We want to find the biaxial strain in the (001) plane at which Al3SbAs2 (I-4m2) has a density of 3.86 g/cm³, with a tolerance of 0.01 g/cm³. To do this, we run PBE calculations in VASP 6.6.1 at several settings. Keep in mind that the search is limited to the settings -2, -1, 0, +1 and +2 %, because runs can only be carried out at these.

Our first calculation is at 0 %. The result is 3.80 g/cm³. The result so far is too low. Since stretching a crystal usually lowers its density, the next setting should lie on the side that corrects this, so we ran −1 %, which gave 3.84 g/cm³.

We are closer but not there yet. Continuing in the same direction to −2 %, we find 3.89 g/cm³. Here the search stops without success. Settings −2 % and −1 % sit next to each other, and their results fall on either side of 3.86 g/cm³, but neither is close enough. The nearer one is −1 %, which gave 3.84 g/cm³. Drawing a straight line between the two results puts the target at roughly −1.4 %.

All runs mentioned so far appear below, listed in the order they were made.

| strain (%) | density (g/cm³) |
|---|---|
| 0 | 3.80 |
| −1 | 3.84 |
| −2 | 3.89 |